Target: a density of 5.18 g/cm³ for Mg3Zn2O5 (R-3m), within 0.01 g/cm³. The pressure is varied, and each run is calculated with PET-OMAD-S+D3(BJ) in UPET. Results can be obtained for 0, 2, 4 and 8 GPa, but not for intermediate or other settings.

Starting at 0 GPa, the result is 5.07 g/cm³. As the value is too low and pressure raises the density, the next run uses 2 GPa. The result is 5.12 g/cm³.

A linear estimate from the last two runs gives about 4.4 GPa. The closest setting available is 4 GPa, which yields 5.18 g/cm³. This satisfies the target within tolerance, and the search ends.